**On the isotropic strain at which ScAl3 (Cu3Au type) attains a prescribed volume per atom**

The question is at which isotropic strain the volume per atom of ScAl3 (Cu3Au type) reaches 17.90 Å³, to within 0.08 Å³. Calculations with the unnamed code at the LDA level are used to answer it. Calculations are, however, available only at 0, +0.6, +1.2, +1.8, +2.4 and +3 %, so the answer must be drawn from these settings alone.

A first calculation at 0 % produces 16.40 Å³. Because a stretched lattice has more volume per atom, a value that is too low indicates which side of the range to explore. The next run, at +0.6 %, yields 16.69 Å³. On a linear estimate, the target should be met at approximately +3.10 %. The closest setting on offer is +3 %, and there the result is 17.92 Å³. The target of 17.90 Å³ is thereby met to within the tolerance, and the search stops here.